**Finding a crystal with a chosen ionisation energy among films with (100) faces that contain oxygen**

This section records a search among 11 films with (100) faces that contain oxygen for one with an ionisation energy of 6.569 eV, with a tolerance of 0.100 eV. Candidates are calculated one after another with AM05 using SIESTA 5.4.2. Each structure had first been relaxed with PBEsol.

For each candidate, the band gap is already known from previous calculations and is tabulated below.

| candidate | crystal structure | film | band gap (eV) |
|---|---|---|---|
| ZrHfO4(100) | Cmmm | 13.7 Å | 3.617 |
| Zn2GeSn2O8(100) | C2/m | 5.2 Å | 2.238 |
| NbMnO4(100) | I-4m2 | 3.9 Å | 0.925 |
| SiO2(100) | rutile | 14.7 Å | 4.470 |
| Ba2Mn2Se2OF2(100) | I4/mmm | 4.2 Å | 0.482 |
| NbCrO4(100) | I-4m2 | 7.7 Å | 0.216 |
| HfTiO4(100) | P2_1 | 4.9 Å | 2.719 |
| InHO2(100) | Pmn2_1 | 6.6 Å | 1.736 |
| HfO2(100) | Pca2_1 | 5.2 Å | 4.093 |
| Ba2CaB2O6(100) | C2/m | 4.2 Å | 2.671 |
| BaCaZr2O6(100) | Imm2 | 11.7 Å | 3.786 |

Among films with (100) faces that contain oxygen, a larger band gap has mostly gone with a higher ionisation energy in earlier results, and the choice of candidates is guided by this.

1. First, ZrHfO4(100) is calculated, giving an ionisation energy of 7.175 eV.
2. Since the result exceeds the target, HfTiO4(100) is chosen next for its smaller band gap of 2.719 eV. Its value is 7.217 eV.
3. The value for HfTiO4(100) departs from the target, contrary to expectation from its band gap. Other factors play a part, and the search proceeds. Since the result exceeds the target, Zn2GeSn2O8(100) is chosen next for its smaller band gap of 2.238 eV. Its value is 6.857 eV.
4. A straight line through the last two results puts the target at a band gap of about 1.853 eV. Of the candidates left, InHO2(100) comes closest (1.736 eV), and it gives 6.618 eV.

InHO2(100) meets the target with 6.618 eV.